For La2SO2 (P-3m1), the aim is to locate the pressure at which the band gap equals 3.073 eV within 0.007 eV. The runs below were done with PBEsol in VASP 6.6.1. Calculations for this entry are available only at 0, 4, 8 and 16 GPa.

A first calculation at 0 GPa returns 2.969 eV.

The opening run sat at the end of the available range and fell short of the target. Only one direction is left to try, so 4 GPa follows, with a result of 3.032 eV.

Taking a straight line through the previous two runs, the target falls at about 6.6 GPa, and the closest setting that can be used, 8 GPa, produces 3.077 eV.

With this the result falls inside the tolerance, so no further runs are needed.